### Which pressure brings AlGaB2N4 (R3m) to the wanted minimum direct gap

At which pressure does AlGaB2N4 (R3m) reach a minimum direct gap of 4.541 eV, within 0.008 eV? I worked this out with LAK calculations in VASP 6.6.1. Before these calculations, I relaxed the structures with r2SCAN. For the setting itself, the options are limited to 0, 3, 6 and 9 GPa.

Starting at 0 GPa, the calculation gave 4.431 eV. After the first result came back too low at an end of the range, the search could only go one way. 6 GPa was next in line and returned 4.537 eV. With that, the target of 4.541 eV is met within the tolerance, and the search is done.